Mean nearest-neighbour distance across crystals with the cubic perovskite structure that contain oxygen: a search for a target value

Among 12 crystals with the cubic perovskite structure that contain oxygen, we look for a mean nearest-neighbour distance of 2.160 Å within 0.010 Å, computing each candidate with SevenNet-l3i5 in SevenNet 0.13.0.

The mean atomic mass is already known for every candidate. The table lists it:

| candidate | mean atomic mass (u) |
|---|---|
| EuTiO3 | 50 |
| BaSiO3 | 43 |
| SrHfO3 | 63 |
| CaTiO3 | 27 |
| SrRuO3 | 47 |
| BaPbO3 | 79 |
| LaAgO3 | 59 |
| ScAlO3 | 24 |
| AlCoO3 | 27 |
| YAlO3 | 33 |
| PbZrO3 | 69 |
| BaGeO3 | 52 |

Earlier results for crystals with the cubic perovskite structure that contain oxygen show that those with a higher mean atomic mass mostly have a larger mean nearest-neighbour distance. This guides the choice of the next candidate.

1. We start with BaPbO3. The calculation gives 2.359 Å.
2. Since the result is too high, we go to a lower mean atomic mass: EuTiO3, at 50 u, gives 2.131 Å.
3. A linear estimate from the last two results places the target near a mean atomic mass of 54 u. We take BaGeO3, the closest remaining candidate at 52 u, and obtain 2.159 Å.

That is within the tolerance, so the search has found its crystal.